# Screening crystals of space group I4/mmm that contain oxygen for a chosen formation energy

The question here is which of 9 crystals of space group I4/mmm that contain oxygen has a formation energy of -2.93 eV/atom, within 0.10 eV/atom. We calculate the formation energy one candidate at a time with MACE-MPA-0 in MACE 0.3.16.

The table below lists the volume per atom for each candidate, taken from earlier calculations.

| candidate | volume per atom (Å³) |
|---|---|
| InCd2PO2 | 17.77 |
| Na2La2Si3O10 | 11.15 |
| Ba4As2O | 33.73 |
| Ba2IrO4 | 15.97 |
| Pb4As2O | 26.46 |
| Lu2CuO4 | 11.89 |
| NaCuO | 15.76 |
| Pb4Bi2O | 29.99 |
| Pb4Sb2O | 28.93 |

Earlier results give a useful rule for crystals of space group I4/mmm that contain oxygen: where the volume per atom is larger, the formation energy is mostly higher as well. We let this guide the choice.

The first candidate is Ba4As2O, which gives -1.52 eV/atom. Too high. Pb4As2O, whose volume per atom is 26.46 Å³, is smaller in volume per atom and gives -0.21 eV/atom. That went the wrong way: Pb4As2O took us away from the target. The volume per atom is only a rough guide. Since the value is too high, Na2La2Si3O10 follows, with its smaller volume per atom of 11.15 Å³. The result is -2.86 eV/atom. So this crystal is the one we wanted, and we are done.